The question is at which share of Si replaced by C the shear modulus of Si (diamond) comes to 219.94 GPa to within 20.00 GPa. It is answered by calculations with PBEsol in VASP 6.6.1. The protocol allows calculations at 0, 62.5, 75 and 100 % and at no intermediate or further settings.

An initial run at 0 % returns 61.65 GPa. Since the result at the extreme setting was already too low, the search continues on the one remaining side with 75 %, which gives 263.99 GPa. The last two runs, joined by a straight line, place the target at about 59 %. At 62.5 %, the nearest setting available, the result is 218.95 GPa. That lies within the tolerance, and no further runs are needed.